Using UPET 0.3.1 with PET-OMAD-S, several runs were made to find the biaxial strain in the (100) plane at which In2AsP (Pm) has a density of 5.172 g/cm³, allowing a difference of 0.005 g/cm³. It should be kept in mind that runs are possible only at 0, +0.5, +1 and +1.5 %.

Starting at 0 %, the calculated value is 5.203 g/cm³. At this stage the value is too high. Since stretching a crystal usually lowers its density, the search moved to +1 %, and the calculation there gave 5.140 g/cm³. Following a straight line through the last two points, the target should be reached at about +0.49 %. At +0.5 %, the closest setting available, the result is 5.172 g/cm³. This is within the tolerance of the target, so the search ends here.